Adjustment of biaxial strain in the (001) plane to reach a set c-axis lattice thermal conductivity at 300 K for SnO2 (rutile)

This search determined the biaxial strain in the (001) plane at which the c-axis lattice thermal conductivity at 300 K of SnO2 (rutile) equalled 24.18 W/(m K) within 1.00 W/(m K), using PET-OMAD-S in UPET. The available settings were limited to -4.5, -3, -1.5 and 0 %, and no runs were made at other values.

The search began at 0 %, where the calculation gave 48.66 W/(m K).

At the outermost setting, the first run had returned a value above the target. The search continued on the one remaining side with -3 %, which gave 35.90 W/(m K).

A straight line through the last two runs reached the target at about -5.8 %. The nearest available setting, -4.5 %, gave 23.57 W/(m K).

With this value inside the tolerance, the search was complete after three runs.